Locating a desired net spin moment per atom among films with (0001) faces

The question here is which of 11 films with (0001) faces has a net spin moment per atom of 0.28 μB, within 0.06 μB. I calculated the net spin moment per atom for one candidate at a time with PBE in GPAW.

I list below the mean nearest-neighbour distance of the candidates, as known from earlier calculations.

| candidate | crystal structure | film | mean nearest-neighbour distance (Å) |
|---|---|---|---|
| VSi2(0001) | P6_422 | 8.5 Å | 2.493 |
| Fe3Ni2(0001) | R-3m | 12.3 Å | 2.388 |
| Al2Co3(0001) | – | 10 Å, Al at the surface | 2.478 |
| TiNb3Mn2(0001) | – | 11 Å, Ti at the surface | 2.635 |
| Co(0001) | – | 10 Å, Co at the surface | 2.446 |
| GaRu3(0001) | P6_3/mmc | 8.7 Å | 2.623 |
| MnFe2(0001) | CdI2 type | 4.9 Å | 2.270 |
| Co2Ag(0001) | – | 7 Å, Co at the surface | 2.722 |
| Fe2O3(0001) | R-3c | 8.9 Å | 1.888 |
| TiAg2(0001) | – | 14 Å, Ti at the surface | 2.909 |
| Mg2MnAu(0001) | – | 8 Å, Mn at the surface | 2.708 |

Earlier results show a tendency among films with (0001) faces: a larger mean nearest-neighbour distance mostly goes with a smaller net spin moment per atom. This served as a guide for the choice.

I began with MnFe2(0001), which gave 1.58 μB. The value was too high. Mg2MnAu(0001) has a larger mean nearest-neighbour distance (2.708 Å) and gave 1.05 μB. This is too high, so I turned to a crystal with a larger mean nearest-neighbour distance: TiAg2(0001), whose mean nearest-neighbour distance is 2.909 Å. It gave 0.31 μB. With this result inside the tolerance, this crystal is the one sought, found after three runs.